Which of 16 crystals that contain antimony has a minimum direct gap of 0.56 eV, within 0.06 eV? This is answered by calculating the minimum direct gap of one candidate at a time, with LDA in CP2K 2026.2. Previous calculations provide the formation energy of each candidate. They are summarised in the table below.

| candidate | structure | formation energy (eV/atom) |
|---|---|---|
| Sb2As2Te3S3 | Cm | −0.1100 |
| AlGa3SbP3 | Pmm2 | −0.3361 |
| AlIn2Sb3 | I-4m2 | −0.1334 |
| Al7SbAs6 | I-4m2 | −0.4408 |
| InBSbP | P3m1 | 0.1376 |
| AlGa4Sb5 | Imm2 | −0.1588 |
| ScSbTe3 | P3m1 | −0.4931 |
| B3SbAsP | P3m1 | 0.0649 |
| TiCoSb | half-Heusler | −0.6881 |
| Bi2Sb2Te3S3 | R3m | −0.2751 |
| Ga5SbAs2P2 | Imm2 | −0.2959 |
| Sb4TeSe5 | Cm | −0.2169 |
| MgSb2O6 | C2/m | −1.6109 |
| Sb6C5O5 | Cm | 0.3264 |
| AlSbTeSe2 | R3m | −0.3817 |
| Al3SbAs2 | Imm2 | −0.3798 |

Among crystals that contain antimony, earlier results suggest that the minimum direct gap mostly falls as the formation energy rises. The search uses this to choose the next candidate. The search begins with Al3SbAs2, which gives 1.13 eV. To bring the result down, the search picks a crystal with a higher formation energy: B3SbAsP (0.0649 eV/atom). It gives 1.71 eV. Contrary to the rule of thumb, B3SbAsP moved the result away from the target. The formation energy alone does not decide the outcome, and the search goes on. To bring the result down, the search picks a crystal with a higher formation energy: Sb6C5O5 (0.3264 eV/atom). It gives 0.45 eV. A linear estimate from the last two results places the target near a formation energy of 0.3036 eV/atom. The closest remaining candidate is InBSbP, at 0.1376 eV/atom. It gives 0.59 eV. This is the crystal that was looked for, found after four runs.